One at a time, 12 crystals that contain aluminium are examined with r2SCAN in the unnamed plane-wave code to find a crystal whose mean nearest-neighbour distance comes to 2.166 Å, within 0.030 Å. As a guide, the following table gives the mean atomic mass of each crystal, already known.

| candidate | mean atomic mass (u) |
|---|---|
| Al3Ni5 (Cmmm) | 47 |
| MgHfAl2O6 (P-3m1) | 35 |
| AlIn4Sb3P2 (R3m) | 91 |
| Mg2AlInO5 (P6_3/mmc) | 30 |
| Al2BiP (R3m) | 73 |
| TiAl (P-3m1) | 37 |
| Sc2AlIn2N5 (R3m) | 42 |
| ScAlGa4In2S12 (P1) | 48 |
| Al8Cu2AgAu (C222) | 54 |
| Al6Ni3Ag (P-3m1) | 45 |
| NbAlC2 (R-3m) | 36 |
| Al2GaBN4 (Pm) | 24 |

Previous results for crystals that contain aluminium reveal that the mean atomic mass and the mean nearest-neighbour distance tend to rise together, those with a higher mean atomic mass mostly having a larger mean nearest-neighbour distance. This helps to narrow the search.

Calculated first, Al3Ni5 has a mean nearest-neighbour distance of 2.458 Å.

Since the value is too high, the next candidate should have a lower mean atomic mass. Mg2AlInO5, with 30 u, gives 1.941 Å.

The target should lie near a mean atomic mass of 37 u, by a straight line through the last two results. TiAl has 37 u, the nearest value left. The calculation gives 2.781 Å.

Linear estimation gives a mean atomic mass of about 32 u for the target. Among the candidates left, MgHfAl2O6 lies nearest at 35 u, and its result is 1.895 Å.

Too low, then. Moving to a higher mean atomic mass leads to NbAlC2 (36 u), for which the calculation returns 2.183 Å.

This crystal is therefore the one sought, and the search ends here.